**Search among films that contain aluminium by ionisation energy**

Which of 12 films that contain aluminium has an ionisation energy of 4.33 eV, within 0.10 eV? The ionisation energy is calculated for one candidate at a time with PBE in CP2K. Structural relaxation preceded the calculations and was done with PBEsol.

Earlier calculations give the following values of band gap for the candidates.

```
candidate         crystal structure                    film  band gap (eV)
Al2InAsP2(100)                 Imm2                   4.0 Å           2.04
AlF3(10-10)                    R-3c                   4.3 Å           6.37
ScAl2InN4(11-20)               P3m1                   8.3 Å           1.47
AlAuAsBr(010)                    Cc                  22.8 Å           1.66
Al2O3(11-20)                    R-3                   4.8 Å           3.55
AlGaCu2O4(11-20)              P-3m1                   7.3 Å           0.84
ScAlMgO4(11-20)                 R3m                   4.9 Å           3.42
Al2GaAs3(11-20)                P3m1                   8.0 Å           1.09
Al2PN(11-20)                    R3m                   6.9 Å           1.37
Al2GaInP4(11-20)                R3m                   9.8 Å           1.04
ScAlIn2N4(110)                    –  9 Å, Al at the surface           0.21
AlGaB2N4(010)                    Cm                   4.2 Å           1.53
```

Since earlier results for films that contain aluminium show a higher ionisation energy mostly where the band gap is larger, the candidates are chosen with this in mind. The search begins with Al2GaInP4(11-20), which gives 5.59 eV. With the value above the target, ScAlIn2N4(110) is tried next for its smaller band gap of 0.21 eV. The result is 4.33 eV. This is the crystal that was looked for, and the search ends here.